**Step by step: reaching a chosen lattice parameter a in ZnTe (zinc blende) by changing the pressure**

At which pressure does the lattice parameter a of ZnTe (zinc blende) reach 6.027 Å, within 0.006 Å? We answer this with calculations using PBEsol in Quantum ESPRESSO. Runs are available at 0, 1, 2, 3 and 4 GPa and at no other settings.

The first run, at 0 GPa, gives 6.064 Å. A value that is too high can be corrected with some basic physics: pressure usually shortens the lattice parameters. So we move to 1 GPa. This gives 6.029 Å. With 6.029 Å at 1 GPa, the target is met, and the search is done after two runs.